At which biaxial strain in the (110) plane does the maximum zone-centre phonon frequency without LO shift of Zn2SeS (P-4m2) reach 267.7 cm⁻¹, within 0.4 cm⁻¹? We answer this with PBE calculations in VASP 6.6.1. Settings available for runs: 0, +0.8, +1.6 and +2.4 %. Intermediate values are not covered.

Starting at 0 %, the result is 270.4 cm⁻¹. +1.6 % is tried next and gives 264.7 cm⁻¹. It was the only direction left, because the first run used an extreme setting and its value was too high.

A linear estimate from the last two points puts the target near +0.76 %. We run at +0.8 %, the closest setting, and get 267.9 cm⁻¹. The result lies within the tolerance, and the search ends after three runs.

The table below lists all runs described above, in the order in which they were made.

```json
[
  {"strain (%)": 0, "max. phonon at Γ, no LO shift (cm⁻¹)": 270.4},
  {"strain (%)": 1.6, "max. phonon at Γ, no LO shift (cm⁻¹)": 264.7},
  {"strain (%)": 0.8, "max. phonon at Γ, no LO shift (cm⁻¹)": 267.9}
]
```